**Finding the biaxial strain in the (0001) plane at which MgSnO3 (R-3) attains a chosen mean nearest-neighbour distance**

At what biaxial strain in the (0001) plane does MgSnO3 (R-3) reach a mean nearest-neighbour distance of 2.0552 Å, within 0.0008 Å? I addressed this with a series of WC calculations in SIESTA 5.4.2. Calculations can be carried out only at the following settings: -1.5, -1, -0.5 and 0 %.

I started the search at 0 %, which gave 2.0652 Å. The value obtained so far was too high. Since stretching a crystal usually moves its atoms apart, I chose −1 % as the next setting, which gave 2.0551 Å. This is close enough to 2.0552 Å to fall within the tolerance, so no further runs were needed. Interpolating between the runs, exactly 2.0552 Å would be reached at about −0.990 %.